### Tuning the strain normal to the plane of SiC (P6_3mc) through the biaxial strain in the (0001) plane

The aim is to find the biaxial strain in the (0001) plane at which SiC (P6_3mc) has a strain normal to the plane of -1.4 %, to within 0.1 %. Each run uses CHGNet 0.3.0 in the chgnet package. Runs can be performed at -1.5, -0.75, +0.75 and +1.5 % and at no other settings.

The first run, at -0.75 %, gives 0.8 %. The current result is too high, and a crystal that is stretched in a plane usually gets thinner across it. This points to +0.75 % as the next setting. The run there gives -0.7 %.

A linear estimate from the last two results puts the target near +1.45 %. The closest setting available, +1.5 %, gives -1.3 %. The target was -1.4 %. This result is within the tolerance, so no further run is needed.